**A target density among crystals that contain selenium**

Among 10 crystals that contain selenium, we look for a density of 5.882 g/cm³ within 0.100 g/cm³, computing each candidate with r2SCAN+rVV10 in VASP. For each candidate we already know the mean atomic mass, given below:

| candidate | structure | mean atomic mass (u) |
|---|---|---|
| SnSe | wurtzite | 98.84 |
| ZrSe2 | CdI2 type | 83.06 |
| SiSe | WC type | 53.53 |
| PtSe2 | CdI2 type | 117.67 |
| PbSe2 | fluorite | 121.71 |
| GeSe | Pnma | 75.80 |
| PbSe | zinc blende | 143.09 |
| MgPb2Se3 | Cmmm | 112.60 |
| SnSe2 | Pnnm | 92.22 |
| PbSe | rock salt | 143.09 |

Earlier results for crystals that contain selenium show that those with a higher mean atomic mass mostly have a higher density. This guides the choice of the next candidate.

We begin with SiSe and find 4.458 g/cm³.

Since the result is too low, we go to a higher mean atomic mass: ZrSe2, at 83.06 u, gives 5.364 g/cm³.

A straight line through the two latest results points to a mean atomic mass near 99.94 u. Of the candidates left, SnSe (98.84 u) fits best. It gives 4.863 g/cm³.

With SnSe we move away from the target despite its mean atomic mass. We keep searching. To raise the result, we pick PtSe2, whose mean atomic mass is higher at 117.67 u. The calculation gives 9.174 g/cm³.

From a linear estimate through the last two points, the target lies at a mean atomic mass of about 103.29 u. MgPb2Se3, at 112.60 u, comes closest and returns 5.888 g/cm³.

This crystal is the one the search looks for, and the search ends after five runs.